### Electron affinity across films with (11-20) faces: looking for a match

I am searching 15 films with (11-20) faces for an electron affinity of 3.75 eV, within 0.06 eV, calculating one candidate at a time with HSE06@PBE in GPAW 26.7.0. All geometries come from an earlier relaxation with LDA.

Here is the band gap of each candidate, as known from earlier work:

| candidate | crystal structure | film | band gap (eV) |
|---|---|---|---|
| MgCdS2(11-20) | P3m1 | 6.0 Å | 3.65 |
| B2PN(11-20) | R3m | 8.6 Å | 1.09 |
| MgZnO2(11-20) | R-3m | 8.9 Å | 2.95 |
| YAgSe2(11-20) | P3m1 | 8.3 Å | 2.75 |
| GaAlN2(11-20) | P3m1 | 6.2 Å | 3.60 |
| HfSiC2(11-20) | P3m1 | 8.3 Å | 2.01 |
| GaAlSb2(11-20) | R3m | 8.6 Å | 1.14 |
| MgCdTe2(11-20) | P3m1 | 6.8 Å | 2.99 |
| MgHgSe2(11-20) | P3m1 | 6.4 Å | 2.56 |
| GaInN2(11-20) | P3m1 | 5.0 Å | 1.66 |
| GaAlP2(11-20) | P3m1 | 5.7 Å | 1.86 |
| Pb3TeSeS(11-20) | P3m1 | 4.3 Å | 1.98 |
| Zn4SeS3(11-20) | P3m1 | 5.7 Å | 3.84 |
| MgSnSeS(11-20) | R3m | 7.8 Å | 1.92 |
| In3AsP2(11-20) | P3m1 | 6.2 Å | 1.03 |

I go by a trend among films with (11-20) faces: a larger band gap usually comes with a smaller electron affinity.

I started with HfSiC2(11-20) and got 2.16 eV.

That falls short, so I went to a smaller band gap with B2PN(11-20) (1.09 eV): 4.08 eV.

The linear estimate from the last two results is a band gap of about 1.25 eV. The closest remaining candidate is GaAlSb2(11-20), at 1.14 eV, which gives 3.79 eV.

Close enough to 3.75 eV. This is the one.